### Screening films with (10-10) faces for a required electron affinity

Target: an electron affinity of 3.3 eV, within 0.1 eV. Candidates: 13 films with (10-10) faces. Method: LAK in VASP 6.6.1, one crystal per run. Structural relaxation was done separately, with PBE, ahead of the calculations reported here. From earlier calculations, the band gap of each candidate is already known:

\begin{tabular}{lrrr}
\hline
candidate & crystal structure & film & band gap (eV) \\
\hline
LuF3(10-10) & P-3m1 & 13.4 Å & 7.4 \\
AlN(10-10) & wurtzite & 13.5 Å & 3.1 \\
Na2LiF3(10-10) & P-3m1 & 11.0 Å & 5.9 \\
SiC(10-10) & P6\_3mc & 10.7 Å, H-capped & 3.4 \\
InSb(10-10) & wurtzite & 4.0 Å & 1.4 \\
Mg3Te2S(10-10) & – & 12 Å, S at the surface & 3.1 \\
Mg3Te2Se(10-10) & – & 12 Å, Se at the surface & 3.1 \\
GaN(10-10) & wurtzite & 11.2 Å & 2.0 \\
LiMgP(10-10) & P-62m & 5.7 Å & 0.7 \\
Pb6SeS5(10-10) & P-3m1 & 7.4 Å & 1.3 \\
ZnS(10-10) & wurtzite & 13.3 Å & 3.0 \\
MgTe(10-10) & – & 12 Å, Te at the surface & 3.1 \\
AlP(10-10) & wurtzite & 16.8 Å & 2.5 \\
\hline
\end{tabular}

Earlier results for films with (10-10) faces show that those with a larger band gap mostly have a smaller electron affinity. We use this to guide the choice of the next candidate. The first candidate is MgTe(10-10), and its electron affinity comes out at 3.0 eV. To bring the value up toward the target, we try a smaller band gap. AlP(10-10), at 2.5 eV, gives 3.6 eV. A straight line through the last two results suggests a band gap near 2.8 eV. ZnS(10-10), at 3.0 eV, is the nearest remaining candidate and yields 3.4 eV. That meets the requirement, and this crystal is the one the search was after. The search took three runs.